The task is to find the biaxial strain in the (001) plane at which NiPdGe2 (Pmn2_1) has a density of 8.82 g/cm³, give or take 0.02 g/cm³. We use r2SCAN in VASP 6.6.1 and try one setting after another. Only -4.5, -3, -1.5 and 0 % are available as settings for the runs, and any answer must be chosen from among them.

A first run at 0 % gives us 8.70 g/cm³.
Since the result so far is too low and since stretching a crystal usually lowers its density, the sensible next step is -3 %. Running it gives 8.93 g/cm³.
Using a straight line through the last two points, we estimate that the target lies at about -1.6 %. The run at -1.5 %, the nearest available setting, yields 8.82 g/cm³.
The result lies within the tolerance, which means the search is finished. Reaching 8.82 g/cm³ took three runs.